**Tuning the minimum direct gap of MgTi2O5 (Cmcm) by biaxial strain in the (001) plane**

Using PBE in Quantum ESPRESSO, we looked for the biaxial strain in the (001) plane at which the minimum direct gap of MgTi2O5 (Cmcm) comes to 2.806 eV, allowing a deviation of 0.006 eV. The available runs are restricted to 0, +0.5, +1 and +1.5 %, and intermediate settings were not computed.

The first run, at 0 %, gives 2.846 eV.

With the first run at an extreme setting giving too high a value, there was only one way to go, and +0.5 % was run next, giving 2.806 eV.

That is close enough to the target, 2.806 eV, and the search stops here after two runs.